# Search among crystals that contain zinc for a target volume per atom

Candidates: 12 crystals that contain zinc. Wanted: a volume per atom of 18.544 Å³, allowing 0.700 Å³. Each is calculated in turn with PBEsol in VASP. Candidates with their known mean atomic mass:

| candidate | mean atomic mass (u) |
|---|---|
| ZnAl3Ni4 (P4/mmm) | 47.6 |
| Zn2Pb2Te3S (Pm) | 120.0 |
| ZnInCdPt (P4mm) | 121.9 |
| LiLaZn4Ge4 (P4mm) | 69.8 |
| ZnAl2GeO6 (I4/m) | 28.8 |
| BaZn2Sn2 (P4/nmm) | 101.1 |
| ZnInBiTe (R3m) | 129.2 |
| CeZnCuO4 (I4mm) | 47.6 |
| Zn3Cd2Te4Se (R3m) | 101.0 |
| Mg3ZnSe2S2 (P4/mmm) | 45.0 |
| Zn3CdTe2S2 (Cmm2) | 78.5 |
| Ti3TaZn2Si2 (Fmm2) | 63.9 |

Earlier results for crystals that contain zinc show that those with a higher mean atomic mass mostly have a larger volume per atom. Used this to choose the next candidate.

First candidate: ZnAl2GeO6, volume per atom 10.675 Å³. Result below target. Next candidate Ti3TaZn2Si2, whose mean atomic mass of 63.9 u is higher. It gives 14.585 Å³. From a linear estimate the target should lie at a mean atomic mass of about 99.4 u. The nearest candidate still untried is Zn3Cd2Te4Se, at 101.0 u, which gives 29.213 Å³. The last two results, joined by a straight line, meet the target at a mean atomic mass of about 73.9 u. Of the remaining crystals, LiLaZn4Ge4 (69.8 u) is closest. It gives 18.810 Å³. Match found: this is the crystal that was looked for. Search closed.